We seek the strain along [001] under uniaxial stress at which the minimum direct gap of ScInN2 (Pmn2_1) comes to 1.97 eV, within 0.01 eV. Each run is a calculation with r2SCAN+D3(BJ) in the unnamed plane-wave code. Runs are possible at 0, +0.8, +1.6 and +2.4 % and at no other setting.

The search starts at +2.4 %, where the value is 1.87 eV. The opening run sat at one end of the range of settings. Its value is too low. This leaves only the settings on one side. The search continues with +0.8 %, which yields 1.94 eV.

By a linear estimate, the target lies at about +0.11 %. The closest setting we can use is 0 %, which gives 1.97 eV. With this result the target is met within the tolerance. In total the search took three runs.

The table below lists all runs described above in the order in which they were made.

```
strain (%)  minimum direct gap (eV)
2.4                            1.87
0.8                            1.94
0                              1.97
```